## The biaxial strain in the (10-10) plane that gives CoPtO2 (R-3m) a chosen maximum zone-centre phonon frequency without LO shift

For CoPtO2 (R-3m), the maximum zone-centre phonon frequency without LO shift depends on biaxial strain in the (10-10) plane. The aim is a value of 670.6 cm⁻¹, within 5.0 cm⁻¹. The calculations are done with PBEsol in the unnamed plane-wave code. The settings at which a calculation may be performed are restricted to -1.5, 0, +1.5 and +3 %.

A first calculation at +3 % gives 650.0 cm⁻¹.

An end setting was tried first, and the value was too low. The remaining settings all lie on one side of it. Next comes +1.5 %, which gives 669.1 cm⁻¹. This meets the target. The setting is +1.5 %, and the value is 669.1 cm⁻¹.